# Determination of the biaxial strain in the (100) plane at which V5SiB2 (I4/mcm) attains a specified volume per atom

For V5SiB2 (I4/mcm), the biaxial strain in the (100) plane is to be found at which the volume per atom equals 10.77 Å³ within 0.03 Å³. Runs are made with PBEsol in Quantum ESPRESSO 7.5. Runs are limited to the following settings: -1.6, -0.8, 0, +0.8 and +1.6 %.

At -1.6 %, a value of 10.65 Å³ is obtained. Because stretching a crystal usually gives it more volume, a value that is too low indicates on which side the search should continue. Accordingly, 0 % is tried next, and 10.91 Å³ is obtained. A straight line through the last two runs reaches the target at about -0.86 %. The nearest available setting, -0.8 %, gives 10.78 Å³. The result agrees with the target, 10.77 Å³, to within the tolerance. The search is therefore stopped.

The following table lists every run mentioned in the preceding text, in the sequence in which the runs were made.

```
strain (%)  volume per atom (Å³)
-1.6                       10.65
0                          10.91
-0.8                       10.78
```